### Screening crystals that contain magnesium for a target Young's modulus

Goal: among 10 crystals that contain magnesium, find one with a Young's modulus of 74.20 GPa within 2.00 GPa. Each candidate is calculated in turn with PBEsol using GPAW.

Each candidate's volume per atom, known from earlier calculations, is shown in the table.

```
candidate              volume per atom (Å³)
Mg3Bi (Cu3Au type)                    23.67
MgCl2 (P6_3/mmc)                      25.51
MgZnGe2O6 (R3)                         9.89
MgZnCd2O4 (P3m1)                      13.89
BaMg2Sb2 (P-3m1)                      31.59
Mg2ZnHgTe3Se (Pm)                     30.51
MgAu3 (Cu3Au type)                    17.12
MgPdBi (half-Heusler)                 22.16
MgTiS3 (R-3)                          18.74
Lu2MgIn (Heusler)                     23.83
```

The choice is guided by earlier results for crystals that contain magnesium: where the volume per atom is larger, the Young's modulus is mostly lower. With Mg2ZnHgTe3Se as the starting point, the result is 38.82 GPa. That is too low, so a crystal with a smaller volume per atom is next: MgCl2, whose volume per atom is 25.51 Å³. It gives 29.29 GPa. Against expectation, MgCl2 lands further from the target. Clearly volume per atom alone does not decide, and the search continues. With the value too low, MgTiS3 is tried next for its smaller volume per atom of 18.74 Å³. Result: 89.96 GPa. From the last two results, a straight line points to a volume per atom near 20.50 Å³. Running MgPdBi, at 22.16 Å³, gives 74.71 GPa. With a result matching 74.20 GPa, this crystal is the one looked for. It took four runs.